Search among crystals of space group Pm for a target maximum atomic spin moment

Among 11 crystals of space group Pm, the search looks for a maximum atomic spin moment of 1.2 μB, allowing 0.1 μB. Each candidate is calculated separately with PBEsol in FLEUR.

Previous calculations provide the following density of states near the Fermi level for the candidates.

```
candidate	DOS within 0.2 eV of the Fermi level (states/eV per atom)
Fe2CoNiB4	0.52
MnFe3NiPt	1.26
Fe3CoB4	0.71
Fe3Co4Pd	0.85
FeCo3B4	0.55
Co2Cu3Ag	0.82
MnFe3NiPd	1.25
CoPtRu2Si4	0.29
Fe4CoNi	0.92
Fe3NiCuPt	0.88
CoRh	1.41
```

The search is guided by earlier results for crystals of space group Pm, in which a higher density of states near the Fermi level mostly came with a larger maximum atomic spin moment.

1. For FeCo3B4, the first candidate, the maximum atomic spin moment is 0.8 μB.
2. Below target, so the next candidate is Fe3CoB4, with a higher density of states near the Fermi level of 0.71 states/eV per atom. It gives 1.2 μB.

This crystal is the one sought, and the search stops after two runs.